Matching a set surface energy among films that contain tin

Target: a surface energy of 1.08 J/m², within 0.04 J/m², among 13 films that contain tin. Candidates are run one by one with PBEsol in GPAW 26.7.0.

Known mean nearest-neighbour distance of the candidates, from earlier calculations, is listed below.

```
candidate       crystal structure    film  mean nearest-neighbour distance (Å)
In2Sn(010)                   C2/m   8.4 Å                                3.197
Si3Ge3SnC(010)                 Cm   5.8 Å                                2.183
Ge3SnTe4(010)                  Cm   8.4 Å                                2.801
ScCoSn(110)                  Fmmm   6.8 Å                                2.538
Ge2Sn3Pb(010)                Imm2  20.1 Å                                2.706
TiFe2Sn(110)              Heusler   6.3 Å                                2.529
Sn2Pb3S5(010)                C2/m   8.8 Å                                2.805
GeSnTeSe(110)                P4mm   8.9 Å                                2.707
ZnSnO3(0001)                  R-3   4.7 Å                                1.925
MnCu2Sn(100)                 Ama2   6.4 Å                                2.621
PtSn(10-10)             NiAs type   7.1 Å                                2.675
ZnSnTe3(11-20)                R3m   8.4 Å                                2.749
NiAg2Sn(100)               P4/nmm   6.3 Å                                2.638
```

Earlier results for films that contain tin show that those with a larger mean nearest-neighbour distance mostly have a lower surface energy. This guides the choice here. Sn2Pb3S5(010) is run first and yields 0.32 J/m². Below the target. A smaller mean nearest-neighbour distance is tried with TiFe2Sn(110) (2.529 Å), which gives 2.23 J/m². Joining the last two results by a straight line points to a mean nearest-neighbour distance of about 2.695 Å. Among the rest, Ge2Sn3Pb(010), at 2.706 Å, is closest. Its result is 0.73 J/m². A straight line through the last two results puts the target at a mean nearest-neighbour distance of about 2.665 Å. Of those left, PtSn(10-10) comes nearest (2.675 Å) and gives 1.10 J/m². With this result the search is complete: this crystal meets 1.08 J/m².